### Searching among crystals that contain aluminium for a prescribed volume per atom

Using PBEsol in VASP 6.6.1, we calculate the volume per atom of 10 crystals that contain aluminium in sequence until one reaches 10.02 Å³ within 0.60 Å³. Each candidate's mean atomic mass, known in advance, is given in the table.

| candidate | structure | mean atomic mass (u) |
|---|---|---|
| AlInAsP | Pmm2 | 62 |
| AlGa2Cd3As3Se3 | Cm | 80 |
| AlBAsN | P3m1 | 32 |
| AlIn3SbAs3 | P3m1 | 90 |
| YAl3InN5 | Imm2 | 35 |
| YSc2Al3N6 | P3m1 | 29 |
| Al3Ga2Sb2As3 | R3m | 69 |
| CrAlW2N2 | P4mm | 79 |
| Al2BSbAs2 | P3m1 | 56 |
| AlGa2BP4 | P3m1 | 38 |

The choice of the next candidate follows a trend seen in earlier results for crystals that contain aluminium: a higher mean atomic mass mostly accompanies a larger volume per atom.

First, AlGa2Cd3As3Se3 is calculated, yielding 25.19 Å³. The result exceeds the target. We turn to AlBAsN, whose mean atomic mass is lower at 32 u, and obtain 12.36 Å³. To lower the result, the search moves to a lower mean atomic mass with YSc2Al3N6 (29 u), which gives 10.25 Å³. The search concludes with this crystal, which matches the target.